## Search over share of Se replaced by Te for a set lattice parameter b of Mo4Se3S5 (Pm)

The question is which share of Se replaced by Te brings the lattice parameter b of Mo4Se3S5 (Pm) to 3.29 Å, within 0.01 Å. Calculations with PET-MAD-S 1.6+D3(BJ) in UPET answer it. The set of possible settings is limited to 0, 33.3, 66.7 and 100 %.

At 66.7 %, the first result is 3.26 Å.
The result lies below the target. With one point, the trend is unknown. The next run, at 0 %, gives 3.22 Å.
That step led away from the target. A run on the other side, at 100 %, gives 3.30 Å.
This is within the tolerance. The search ends.
For an exact 3.29 Å, interpolation between runs suggests about 91.7 %.

Run log, in order of execution:

| share replaced (%) | b (Å) |
|---|---|
| 66.7 | 3.26 |
| 0 | 3.22 |
| 100 | 3.30 |